Here the question is which of 17 crystals of space group Cm that contain sulfur reaches a maximum zone-centre phonon frequency without LO shift of 264 cm⁻¹, within 6 cm⁻¹. We answer it by calculating one candidate after another with PET-OMat-S in UPET.

Earlier calculations give the bulk modulus of each candidate, as the table below lists.

| candidate | bulk modulus (GPa) |
|---|---|
| MgCd3Se2S2 | 49 |
| MgCu5S6 | 75 |
| Mg5HgTe5S | 36 |
| Cd3Cu3SeS5 | 61 |
| CdPbSeS | 23 |
| Ti2NiSe2S2 | 80 |
| GaCuHg2Se3S | 51 |
| Ti2Pt2SeS7 | 48 |
| ZnCdHgS3 | 56 |
| Cd6Te5S | 37 |
| Ga2In2Te5S | 18 |
| Zn6TeSe3S2 | 56 |
| MgZnCd2S4 | 56 |
| Cu6SeS5 | 78 |
| Mg2ZnHgS4 | 56 |
| TiSnSe2S2 | 34 |
| Sn4Se3S5 | 35 |

Earlier results for crystals of space group Cm that contain sulfur show that those with a higher bulk modulus mostly have a higher maximum zone-centre phonon frequency without LO shift, and this guides the choice of the next candidate.

The first candidate is MgCu5S6, and its maximum zone-centre phonon frequency without LO shift is 349 cm⁻¹. That is too high, so the next candidate has a lower bulk modulus: Ti2Pt2SeS7, at 48 GPa. It gives 407 cm⁻¹. Against expectation, Ti2Pt2SeS7 lands further from the target. The bulk modulus alone does not govern the result, so we keep searching. To bring the result down, the next candidate is Ga2In2Te5S, whose bulk modulus of 18 GPa is lower. It gives 267 cm⁻¹. This meets the target of 264 cm⁻¹, so this crystal is the one sought.